Which of the crystals of space group R32 has the wanted effective electron mass

The task is to find, among 9 crystals of space group R32, a crystal with an effective electron mass of 0.66 mₑ, give or take 0.02 mₑ. We compute the candidates one by one with r2SCAN+rVV10 in the unnamed plane-wave code. We already have the minimum direct gap of every candidate from earlier calculations. The table shows them.

```
candidate  minimum direct gap (eV)
Al6AsN5                       1.05
AlB2N3                        2.68
GeSnO3                        0.55
B6AsN5                        2.07
PbGeO3                        1.43
CaHfAl2O6                     4.57
SrHfAl2O6                     4.38
BaGeO3                        1.78
Ga6AsN5                       0.41
```

Earlier results show a trend for crystals of space group R32. A larger minimum direct gap usually comes with a larger effective electron mass. We choose candidates with this in mind.

We start with SrHfAl2O6, which gives 0.74 mₑ. Too high. Next is AlB2N3, whose minimum direct gap is smaller, at 2.68 eV. The result is 0.67 mₑ. The result meets the target of 0.66 mₑ, so this is our crystal.